We determine the biaxial strain in the (100) plane at which the volume per atom of MgHgF4 (Cmmm) reaches 14.327 Å³, within 0.030 Å³, using PBE calculations in CP2K. Calculations are available only at -1.6, -0.8, 0, +0.8 and +1.6 %.

The first run, at 0 %, gives 14.689 Å³.

The value so far is too high. Since stretching a crystal usually gives it more volume, the next run used -1.6 %, which gave 14.345 Å³.

The target of 14.327 Å³ is thus met within the tolerance, and the search stops here.